## Number of layers and the electron affinity of SnS2 (P6_3mc)

The task is to find the number of layers at which SnS2 (P6_3mc) has an electron affinity of 5.035 eV, to within 0.008 eV. Calculations with RPBE+D3, run in GPAW, are used for this. The crystal structures were relaxed beforehand with PBE+D3(BJ). The setting can take only the values 1, 2, 3 and 4 layers, and each run uses one of these.

The search starts at 3 layers. The result there is 5.167 eV. This is too high. One run does not show which direction to take, so a second run is made at 2 layers, giving 5.117 eV.

The last step went in the right direction but not far enough. The next run is at 1 layer, further on, and gives 5.035 eV. The result lies within the tolerance of the target value, and the search stops after three runs.

In order of execution, the runs described above are as follows.

| layers | electron affinity (eV) |
|---|---|
| 3 | 5.167 |
| 2 | 5.117 |
| 1 | 5.035 |